The question is which of 14 crystals of space group P3m1 has a shear modulus of 37.89 GPa, within 5.00 GPa. The shear modulus is calculated for one candidate at a time with PBEsol in VASP.

The table below lists the mean nearest-neighbour distance for each candidate, taken from earlier calculations.

```
candidate   mean nearest-neighbour distance (Å)
Cd2HgTe2Se                               2.7283
ZnHg2Se3                                 2.5544
GaBPN                                    1.7734
MgCdS2                                   2.4698
YAgSe2                                   2.6425
Ca2BiCl                                  2.8831
In2PN                                    2.2661
Si2Sn                                    2.4668
Al2GaP3                                  2.3626
TaVN                                     2.0514
Ga2InSb3                                 2.6742
Zn3Cd3Se5S                               2.4889
NbVCO                                    2.1068
YZnAgP2                                  2.5410
```

The choice draws on earlier results for crystals of space group P3m1: those with a larger mean nearest-neighbour distance mostly show a lower shear modulus. Starting with Zn3Cd3Se5S, the calculation gives 19.79 GPa. The value lies below the target, so the search turns to a smaller mean nearest-neighbour distance and takes Al2GaP3, at 2.3626 Å. This gives 48.14 GPa. The last two results, joined by a straight line, point to a mean nearest-neighbour distance near 2.4083 Å. Next is Si2Sn, whose mean nearest-neighbour distance of 2.4668 Å is closest, and it gives 41.38 GPa. This meets the target: Si2Sn gives 41.38 GPa, after three runs in all.